The question here is simple: which strain along [100] under uniaxial stress gives Bi3Sb (Cm) a volume per atom of 35.694 Å³, to within 0.020 Å³? We answer it step by step with PBE calculations in GPAW 26.7.0. You cannot pick any setting you like, though. A run can be carried out at 0, +0.75, +1.5 and +2.25 % only.

Our first calculation is at 0 %. The result is 35.561 Å³. At the moment the value is too low. It helps to recall that stretching a crystal usually gives it more volume. Following this, we choose +1.5 %, and the result is 35.844 Å³. Fitting a straight line to the last two runs puts the target at about +0.70 %. Running at the nearest available setting, +0.75 %, we obtain 35.705 Å³. This is within the tolerance, so the search ends here.